## Picking one crystal from crystals that contain fluorine by its band gap

Target: a band gap of 5.308 eV, within 0.200 eV, among 9 crystals that contain fluorine. Calculations run one candidate at a time, with PBE in VASP 6.6.1. Before these runs, all structures were relaxed using LDA.

Each candidate is listed with its mean atomic mass, which is already known.

| candidate | structure | mean atomic mass (u) |
|---|---|---|
| Ba2GaInO4F2 | I4/mmm | 56.12 |
| LiF | rock salt | 12.97 |
| Ba2GaFeO4F2 | I4/mmm | 50.22 |
| CaHfO2F2 | R3m | 48.09 |
| RbGaF4 | I-4m2 | 38.53 |
| Cs2InTlF6 | Fm-3m | 69.90 |
| Cs2Ga2Br3F3 | R3m | 70.20 |
| Cs2Tl2Br3F3 | R3m | 97.13 |
| Cs2In2Br3F3 | R3m | 79.22 |

For crystals that contain fluorine, earlier calculations found a smaller band gap mostly where the mean atomic mass is higher. The next candidate is picked on that basis.

First candidate: LiF, with a band gap of 9.985 eV. That is too high, so the next candidate should have a higher mean atomic mass: Ba2GaFeO4F2, with 50.22 u, which gives 0.000 eV. Following a straight line through the last two results, a mean atomic mass of about 30.42 u should fit. RbGaF4, with 38.53 u, is the nearest remaining and gives 5.319 eV. Found after three runs: this crystal is within the tolerance of the target value.